Calculations with PBEsol in VASP were used to find the biaxial strain in the (111) plane giving LuH2 (fluorite) an in-plane stress of -1.053 GPa, within 0.200 GPa. The set of settings was fixed in advance at -1, -0.5, +0.5 and +1 %, so runs could be made at these values only.

A first run at +0.5 % gave 1.140 GPa. Because more stretching needs more tensile stress and the value so far was too high, the setting -1 % was tried next. It gave -2.406 GPa. A straight line through the last two runs reached the target at about -0.43 %. The nearest setting available, -0.5 %, gave -1.178 GPa. This was close enough to -1.053 GPa, and the search was closed after three runs.